Among 12 crystals of four elements, one is sought whose formation energy lies within 0.100 eV/atom of −1.257 eV/atom. Candidates are calculated one after the other, using HSE06 in VASP.

For each candidate, the volume per atom is known from earlier calculations. The values follow.

```
candidate           volume per atom (Å³)
MgZn2BeTe4 (P3m1)                 28.408
AlCd2AgSe4 (I-42m)                26.845
KMg4As2P (P4/mmm)                 24.779
Al7GaP4N4 (P1)                    14.770
BeHg2PbTe4 (R3m)                  34.417
Ag4WMoO8 (F-43m)                  14.884
LuMgNO (P4/mmm)                   11.980
Na4P3C4N (Pmm2)                   20.916
MgVPO6 (Cm)                       12.127
Sc3In3WO12 (R3)                   11.859
Mg2AlAgS4 (Ama2)                  22.053
Na4P3C4N (Amm2)                   22.199
```

For crystals of four elements, the volume per atom and the formation energy mostly rise together. Earlier results show this. The choice of the next candidate follows it.

First candidate: Na4P3C4N (Amm2), with a formation energy of 0.436 eV/atom.

Too high. Sc3In3WO12 is chosen next for its smaller volume per atom of 11.859 Å³. The result is −2.590 eV/atom.

A straight line through the last two results puts the target at a volume per atom of about 16.414 Å³. Of the candidates left, Ag4WMoO8 comes nearest, with 14.884 Å³. It gives −1.242 eV/atom.

The crystal meets the target. No further candidates are needed.